**Exercise: tuning the minimum direct gap of BaAlGeH (P3m1) through the biaxial strain in the (0001) plane**

Problem: at which biaxial strain in the (0001) plane does the minimum direct gap of BaAlGeH (P3m1) reach 1.02 eV, within 0.01 eV? We answer this with calculations using PBEsol in Quantum ESPRESSO. The allowed settings are -2, -1, 0, +1 and +2 %, and no others.

At 0 %, the calculation gives 1.18 eV. The value exceeds the target. We do not yet know the direction of change, so a second run is made at -1 %. The result is 1.24 eV.

We draw a straight line through the last two results. It meets the target near +2.7 %. We run at +2 %, the closest setting, and get 1.02 eV. This is within the tolerance. The search ends here.